At which thickness of a film with (001) faces does the mean nearest-neighbour distance of Al2Ni (Immm) reach 2.570 Å, within 0.002 Å? This is answered by calculations with MACE-MPA-0 in MACE. The admissible settings are 4, 8, 12 and 16 Å, and no values between them are computed.

The first run, at 4 Å, gives 2.600 Å. An extreme setting was used first, and the value it produced is above the target. Because no setting lies further out, the search proceeds inward to 12 Å, which gives 2.559 Å.

Between 4 Å and 12 Å the value passes the target. The next run, at 8 Å, yields 2.569 Å. This meets the target of 2.570 Å within the tolerance. The search is complete.